The density of Cd4Te3Se (R3m) depends on the pressure. We look for the setting that gives 5.7 g/cm³, within 0.1 g/cm³. Each run uses PBE in VASP 6.6.1. Our data set gives results at 0, 2, 4 and 6 GPa only.

Run one uses 6 GPa and yields 6.2 g/cm³.

Physics points the way here: pressure raises the density. With the value too high, we pick 4 GPa. The result is 6.0 g/cm³.

The last step goes the right way but not far enough. We move on to 2 GPa. It gives 5.7 g/cm³.

This is close enough. We end the search here.